Which of 11 crystals that contain nitrogen has a density of 5.445 g/cm³, within 0.090 g/cm³? We calculate the density one candidate at a time with PET-MAD-S 1.6+D3(BJ) in UPET. The table gives the known mean atomic mass of every candidate.

| candidate | mean atomic mass (u) |
|---|---|
| AlGa2N3 (Imm2) | 35 |
| In4N3Cl3 (Cm) | 61 |
| LuScInN3 (Imm2) | 63 |
| AlN (rock salt) | 20 |
| GaIn2As2N (I-4m2) | 77 |
| Y3AlGa3InN8 (Pm) | 46 |
| YSc4Al4GaN10 (C2) | 29 |
| Si2GeN4 (P2_1/m) | 26 |
| MoGeN2F4 (Amm2) | 34 |
| HfGeN2O (Cc) | 59 |
| Al3BN4 (Cm) | 18 |

Earlier results show that crystals that contain nitrogen with a higher mean atomic mass mostly have a higher density. The selection follows this trend.

First, HfGeN2O is calculated: 5.846 g/cm³. The value is too high. Y3AlGa3InN8, with a lower mean atomic mass (46 u), gives 5.388 g/cm³. This crystal is the one sought, and the search ends.